### Picking a crystal with a given shear modulus from crystals of space group P422

The question here is which of 13 crystals of space group P422 has a shear modulus of 21.7 GPa, within 3.0 GPa. We calculate the shear modulus for one candidate at a time with MACE-MPA-0 in MACE 0.3.16. We start from the mean nearest-neighbour distance of the candidates, which earlier calculations have already provided.

```
candidate   mean nearest-neighbour distance (Å)
Mn2ZnIn8Cu                                2.805
ZrHfGe2O8                                 1.877
HfWSe8                                    2.576
Ta8B3C                                    2.452
Ta8BC3                                    2.412
HfNbGe2O8                                 1.884
TaNbSe8                                   2.587
HfWS8                                     2.315
Al8Co2NiPt                                2.462
HfWTe8                                    2.860
TaNbTe8                                   2.894
TaNbS8                                    2.300
Nb8FeCoSi2                                2.582
```

Among crystals of space group P422, a larger mean nearest-neighbour distance has mostly gone together with a lower shear modulus in earlier results, which helps guide the choice here.

Our first calculation is for TaNbSe8. The result is 32.1 GPa. To bring the value down, we choose a crystal with a larger mean nearest-neighbour distance, namely Mn2ZnIn8Cu (2.805 Å). The result is 20.7 GPa. The result falls inside the tolerance, so this crystal is the one we were after.